This section determines, by SevenNet-l3i5 calculations in SevenNet, the pressure that brings the lattice parameter a of CoPd (R-3m) to 2.676 Å with a tolerance of 0.002 Å. The available runs are restricted to 0, 3, 6, 9 and 12 GPa.

Run one is made at 0 GPa and gives 2.690 Å. It is known that pressure usually shortens the lattice parameters. With the present value too high, the search therefore moves to 3 GPa, which returns 2.677 Å. The result is within tolerance, which concludes the search.